### The defect formation energy of lithium interstitials: a search for a set value

The task is to find a crystal with a defect formation energy of 0.85 eV, within 0.03 eV. There are 11 lithium interstitials to choose from. We calculate them one by one with r2SCAN in GPAW 26.7.0. For each candidate, earlier calculations provide the maximum shift of a host atom. The following table collects them.

| candidate | crystal structure | defect | max. shift of a host atom (Å) |
|---|---|---|---|
| SrH2 | Pnma | Li interstitial, cell of 25 atoms | 0.38 |
| AlAs | zinc blende | Li interstitial, cell of 55 atoms | 0.06 |
| Li | bcc | Li interstitial, cell of 33 atoms | 1.22 |
| Al5InAs6 | Cm | Li interstitial, cell of 25 atoms | 0.10 |
| LiC | Immm | Li interstitial, cell of 33 atoms | 0.19 |
| B | R-3m | Li interstitial, cell of 49 atoms | 0.07 |
| SiGe | P6_3mc | Li interstitial, cell of 33 atoms | 0.06 |
| SiGe3 | P3m1 | Li interstitial, cell of 37 atoms | 0.06 |
| LiHS | Pmc2_1 | Li interstitial, cell of 25 atoms | 0.75 |
| LiMgAs | half-Heusler | Li interstitial, cell of 25 atoms | 0.10 |
| Al2AsP | R3m | Li interstitial, cell of 29 atoms | 0.06 |

For lithium interstitials, earlier results link maximum shift of a host atom and defect formation energy. Where the maximum shift of a host atom is larger, the defect formation energy is mostly higher too. This helps us pick candidates. The first candidate is the Li interstitial in Al2AsP. Its defect formation energy comes out as 0.53 eV. This is too low. So we pick a crystal with a larger maximum shift of a host atom: the Li interstitial in SrH2, with 0.38 Å. It gives 1.97 eV. The result is too high. A crystal with a smaller maximum shift of a host atom should help. We choose the Li interstitial in B, at 0.07 Å, and get 0.86 eV. We have found a match. The Li interstitial in B gives 0.86 eV.